### Setting the Fermi velocity of Li (bcc) by pressure

This memo tracks a search on Li (bcc). The pressure is varied until the Fermi velocity is 9.270 ×10⁵ m/s within 0.005 ×10⁵ m/s. All runs use r2SCAN in the unnamed code. Runs are possible at 0, 0.5, 1 and 2 GPa only.

Start at 0 GPa. Result: 9.311 ×10⁵ m/s. Too high on the first run, which used an end setting. The remaining settings all lie on one side. Next: 0.5 GPa. Result: 9.289 ×10⁵ m/s. By a straight line through the last two results, the target lies at about 0.93 GPa. Closest setting: 1 GPa. It gives 9.267 ×10⁵ m/s. That meets the target of 9.270 ×10⁵ m/s within the tolerance. No further runs are needed.